Identifying a crystal among crystals that contain bismuth with a required formation energy

This brief records a search among 12 crystals that contain bismuth for a formation energy of -1.4380 eV/atom (tolerance 0.1000 eV/atom). Each candidate is calculated in turn with MACE 0.3.16 at the MACE-MPA-0 level.

The mean nearest-neighbour distance of each candidate is known from earlier calculations and is listed below.

```
candidate     structure  mean nearest-neighbour distance (Å)
YAlGaBiO6            R3                               2.0224
NaLiFe2Bi2         P4mm                               2.8083
NaLiBi2O6          Cmmm                               2.1960
LiHf2BiO6         I-42m                               2.1635
Sr2AlBiO6        P4/mmm                               2.1223
AlBiO4           P3_221                               1.8273
Al2In2BiSbP2         Pm                               2.5801
InBi2BrO4        P4/mmm                               2.4146
Sn2Pb4Bi2O13       Imm2                               2.1670
Sn2Bi2O7          Fd-3m                               2.1516
AgBi2              Cmcm                               3.0859
Ge2BiSb3Te8          Pm                               2.9889
```

The selection is guided by a trend seen in earlier results for crystals that contain bismuth: those with a larger mean nearest-neighbour distance tend to have a higher formation energy.

The first result, for Sr2AlBiO6, is -2.3183 eV/atom.

The last value being too low, InBi2BrO4 follows, with a larger mean nearest-neighbour distance of 2.4146 Å. It returns -1.4670 eV/atom.

This is the crystal that was sought, and the search ends here.